I looked for a crystal among 13 crystals that contain magnesium whose bulk modulus is 51.8 GPa, allowing 4.0 GPa either way, using SevenNet-0 in SevenNet 0.13.0 on one candidate at a time. Earlier calculations give the following mean nearest-neighbour distance for the candidates:

| candidate | structure | mean nearest-neighbour distance (Å) |
|---|---|---|
| Mg4CuSe5 | I4/mmm | 2.679 |
| MgGeO3 | R-3 | 1.919 |
| MgIn2O4 | spinel | 2.100 |
| MgFeGe | P-62m | 2.541 |
| RbMgF3 | cubic perovskite | 2.236 |
| CaMgCdO3 | C2/m | 2.158 |
| MgAlGa3CdO8 | R3m | 1.990 |
| SrLi2MgP2O8 | P-3 | 1.738 |
| MgIn2SnO6 | P-6m2 | 2.053 |
| Mg5Cd3S8 | P-4 | 2.485 |
| MgPtO2 | R-3m | 1.972 |
| Mg2SiGeO6 | R3 | 1.868 |
| MgHfTiO5 | Amm2 | 1.968 |

Among crystals that contain magnesium, a larger mean nearest-neighbour distance has mostly gone with a lower bulk modulus in earlier results, so I let that guide which candidate to try. Starting with CaMgCdO3, I obtain a bulk modulus of 98.7 GPa. Too high, so I move to a larger mean nearest-neighbour distance and pick Mg5Cd3S8 (2.485 Å). The result is 53.8 GPa. I stopped here, since this crystal fits the target of 51.8 GPa.